A target effective electron mass among crystals of space group Pmma that contain oxygen

There are 12 crystals of space group Pmma that contain oxygen to choose from. We look for one with an effective electron mass of 0.80 mₑ, within 0.02 mₑ, calculating one candidate at a time with PBEsol in VASP 6.6.1. The following table gives the band gap of the candidates. The values come from earlier calculations.

```
candidate  band gap (eV)
LaHfNO2              1.3
BaSrTi2O6            1.8
LaZrNO2              1.3
LaTiNO2              0.7
SiGeO4               4.0
YZrNO2               0.9
Sr2ZrHfO6            3.7
Zr2TiSnO8            1.9
LuHfNO2              1.0
AlHgNO               1.9
HfSnO4               2.9
ZnCdGeO4             0.7
```

Earlier work on crystals of space group Pmma that contain oxygen shows a common tendency. Those with the larger band gap mostly also have the larger effective electron mass. The next candidate is chosen with this in mind. A first calculation for AlHgNO gives an effective electron mass of 0.59 mₑ. This is too low, so a crystal with a larger band gap comes next. It is HfSnO4, with a band gap of 2.9 eV, and it gives 0.80 mₑ. The tolerance is satisfied. The search ends with this crystal.